Choice of pressure for a target minimum direct gap of Cs4TiGeCl12 (R-3m)

The aim is to find the pressure at which the minimum direct gap of Cs4TiGeCl12 (R-3m) reaches 3.299 eV, within 0.010 eV. Calculations with HSE03 in the unnamed plane-wave code are used. Structural relaxation preceded these calculations and was done with PBE. Only the settings 0, 2, 4 and 8 GPa are accessible to the calculations.

We start at 0 GPa and obtain 3.390 eV. With the value of the first run too high at the extreme setting, the search can proceed in one direction only. It continues with 4 GPa, giving 3.233 eV.

The last two runs, joined by a straight line, point to about 2.3 GPa. The nearest setting, 2 GPa, gives 3.301 eV. This lies within the tolerance, and the search is complete.